Using VASP 6.6.1 with rSCAN, I looked for the pressure at which the mean nearest-neighbour distance of ScN (rock salt) came to 2.205 Å, allowing a deviation of 0.003 Å. The set of settings open to calculation was 0, 5, 10, 15 and 20 GPa, and nothing else.

The starting point was 0 GPa, and the run there gave 2.252 Å. The result so far was too high, and pressure usually brings the atoms closer together. That pointed to 10 GPa as the next setting, which gave 2.219 Å. A straight line through the last two runs reached the target at about 14.2 GPa. The nearest available setting was 15 GPa, which gave 2.204 Å. Since that was close enough to 2.205 Å, no further runs were needed.